## The work function across films with (010) faces that contain germanium: a search for a set value

The aim is to identify, among 14 films with (010) faces that contain germanium, a crystal whose work function is 4.28 eV within 0.02 eV. Candidates are calculated sequentially with PBEsol, using Quantum ESPRESSO. Values of mean nearest-neighbour distance for the candidates, as obtained in earlier calculations, are collected below.

| candidate | crystal structure | film | mean nearest-neighbour distance (Å) |
|---|---|---|---|
| PtGe2(010) | – | 12 Å, Ge at the surface | 2.476 |
| PdPtSiGe(010) | Pmc2_1 | 18.3 Å | 2.444 |
| Ni2SiGe(010) | Pmc2_1 | 5.6 Å | 2.260 |
| NiPdGe2(010) | P2_1/m | 5.2 Å | 2.339 |
| ZrTiSiGe(010) | P2_1/m | 3.7 Å | 2.551 |
| SiGe2C(010) | Cm | 7.9 Å | 2.047 |
| NiPtSiGe(010) | Pmc2_1 | 5.9 Å | 2.323 |
| Pt2SiGe(010) | Pmc2_1 | 12.0 Å | 2.405 |
| Mo2Si3Ge(010) | Amm2 | 6.8 Å | 2.556 |
| Ni2Ge(010) | Pnma | 7.6 Å | 2.352 |
| Ti2SiGe(010) | P-6m2 | 3.5 Å | 2.477 |
| CoNiGe2(010) | Pmc2_1 | 11.7 Å | 2.300 |
| CoNiSiGe(010) | Pmn2_1 | 10.5 Å | 2.294 |
| PdGe(010) | Pnma | 5.3 Å | 2.457 |

Among films with (010) faces that contain germanium, a larger mean nearest-neighbour distance has in earlier results mostly gone with a smaller work function, and the choice is made accordingly.

Starting with Pt2SiGe(010), the calculated work function is 4.73 eV. As the result lies above the target, Mo2Si3Ge(010) is chosen next for its larger mean nearest-neighbour distance of 2.556 Å. It yields 4.27 eV. With this result the target of 4.28 eV is met within the tolerance, and the search among the crystals ends here.